# The volume per atom of crystals of two elements and the choice of a candidate

Which of 16 crystals of two elements has a volume per atom of 42.185 Å³, within 1.000 Å³? The volume per atom is calculated with revPBE+D3 in SIESTA for one candidate at a time.

Below, each candidate is listed with its mean atomic mass, which is already known.

| candidate | mean atomic mass (u) |
|---|---|
| Na2O (Pnma) | 20.7 |
| HgSe (wurtzite) | 139.8 |
| La2O3 (P-3m1) | 65.2 |
| BiI (C2/m) | 167.9 |
| AlP (zinc blende) | 29.0 |
| GeO2 (rutile) | 34.9 |
| Ga2O3 (C2/m) | 37.5 |
| MgF2 (Pbcn) | 20.8 |
| InTe (P-6m2) | 121.2 |
| ZnSe (zinc blende) | 72.2 |
| Na3P (I4/mmm) | 25.0 |
| BiF3 (Fm-3m) | 66.5 |
| GaSe (P-6m2) | 74.3 |
| HgSe (zinc blende) | 139.8 |
| Al2O3 (C2/m) | 20.4 |
| LaBr3 (P6_3/m) | 94.7 |

Since earlier results for crystals of two elements mostly pair a higher mean atomic mass with a larger volume per atom, the candidates are chosen accordingly.

The first candidate is InTe, whose volume per atom comes out as 36.438 Å³. Since the value is too low, HgSe (wurtzite) is chosen next for its higher mean atomic mass of 139.8 u. It yields 29.314 Å³. The rule of thumb fails for HgSe (wurtzite), whose result lies further from the target. Other things besides the mean atomic mass matter, and the search continues. Since the value is too low, BiI is chosen next for its higher mean atomic mass of 167.9 u. It yields 41.487 Å³. This crystal meets the target, and the search ends after three runs.